Finding a target electron affinity among films that contain oxygen

We calculate the electron affinity of 12 films that contain oxygen one by one with LDA in VASP until one lands within 0.1 eV of 4.7 eV. A prior r2SCAN relaxation fixes the structures used here. Earlier calculations give the band gap of each candidate, as listed below.

<table>
<tr><th>candidate</th><th>crystal structure</th><th>film</th><th>band gap (eV)</th></tr>
<tr><td>ThGeO4(001)</td><td>I4_1/a</td><td>11.5 Å</td><td>3.768</td></tr>
<tr><td>Na3In2CoO6(010)</td><td>C2/m</td><td>9.4 Å</td><td>0.468</td></tr>
<tr><td>CO2(100)</td><td>P4_12_12</td><td>4.0 Å</td><td>4.639</td></tr>
<tr><td>V2O5(010)</td><td>Pmmn</td><td>5.8 Å</td><td>1.406</td></tr>
<tr><td>Sr2ZrTiO6(100)</td><td>I4/m</td><td>11.2 Å</td><td>2.917</td></tr>
<tr><td>BaWO4(001)</td><td>I4_1/a</td><td>9.4 Å</td><td>4.428</td></tr>
<tr><td>Al3GaO6(11-20)</td><td>R-3</td><td>9.8 Å</td><td>3.378</td></tr>
<tr><td>NbCrO4(100)</td><td>I-4m2</td><td>7.7 Å</td><td>0.165</td></tr>
<tr><td>Al4GeO8(001)</td><td>C2/m</td><td>22.7 Å</td><td>2.156</td></tr>
<tr><td>Au2O3(010)</td><td>Fdd2</td><td>12.8 Å</td><td>0.246</td></tr>
<tr><td>NaSbO3(11-20)</td><td>R-3</td><td>10.7 Å</td><td>2.062</td></tr>
<tr><td>Sr2TiSnO6(100)</td><td>I4/m</td><td>11.2 Å</td><td>2.666</td></tr>
</table>

Within films that contain oxygen, a larger band gap mostly means a smaller electron affinity, as earlier results show. This trend steers the selection. Starting with CO2(100), we obtain 3.6 eV. The value undershoots, so we select Sr2ZrTiO6(100), whose band gap of 2.917 eV is smaller. This gives 3.5 eV. The value for Sr2ZrTiO6(100) goes the wrong way despite its band gap. The rule of thumb has limits, and the search carries on. To raise the value, we pick a crystal with a smaller band gap, V2O5(010) at 1.406 eV. It gives 5.5 eV. A linear estimate places the target at about 2.010 eV in band gap, so we run NaSbO3(11-20), whose band gap of 2.062 eV is nearest. The result is 5.2 eV. The result exceeds the target. We move to a larger band gap and take Sr2TiSnO6(100) (2.666 eV), which yields 3.9 eV. A straight line through the last two results puts the target at a band gap of about 2.294 eV. The closest remaining candidate is Al4GeO8(001), at 2.156 eV, and it gives 4.7 eV. The result lies within the tolerance, so this is the crystal we look for, found after six runs.